**Looking among crystals that contain hafnium for a given formation energy**

I go through 12 crystals that contain hafnium one by one, calculating the formation energy with PBE in VASP, until one is within 0.1000 eV/atom of −1.0634 eV/atom.

I collect the mean nearest-neighbour distance of each candidate from earlier calculations in the table below.

| candidate | mean nearest-neighbour distance (Å) |
|---|---|
| HfSnPb2O6 (I4/m) | 2.202 |
| HfSiSnC (Pmm2) | 2.181 |
| HfS (wurtzite) | 2.476 |
| HfSiGePbO8 (P-1) | 1.892 |
| HfIrSi2 (Pmma) | 2.559 |
| KScHf2O6 (Amm2) | 2.095 |
| ZrHfTiO6 (P3m1) | 2.126 |
| HfTaMo2Si4 (Pmmm) | 2.594 |
| Hf3Ge2 (P6_3/mmc) | 2.638 |
| ZrHfTi2S8 (P2) | 2.393 |
| HfHgSbN (P3m1) | 2.301 |
| HfWCN (P4/mmm) | 2.212 |

My choice follows earlier results for crystals that contain hafnium, in which a larger mean nearest-neighbour distance mostly came with a higher formation energy.

Run 1 is Hf3Ge2, giving −0.1023 eV/atom. Above target, so I go to HfS, with a smaller mean nearest-neighbour distance of 2.476 Å, and get −1.0044 eV/atom. This is the crystal I was looking for, and the search ends after two runs.